**Tuning the minimum direct gap of Na2S (antifluorite) by biaxial strain in the (001) plane**

This search varies the biaxial strain in the (001) plane for Na2S (antifluorite). The target is a minimum direct gap of 4.10 eV, give or take 0.01 eV. The calculations use G0W0@PBE in ABINIT. The geometries used here were relaxed with PBE first. Runs are possible only at -0.5, 0, +0.5 and +1 %.

The first run, at 0 %, gives 4.17 eV. This lies above the target. A second run at -0.5 % should show which way to go. It yields 4.20 eV. A linear estimate from the last two runs points to about +1.17 %. We run at +1 %, the closest setting available. The result is 4.09 eV. This result meets the target. The search stops after three runs.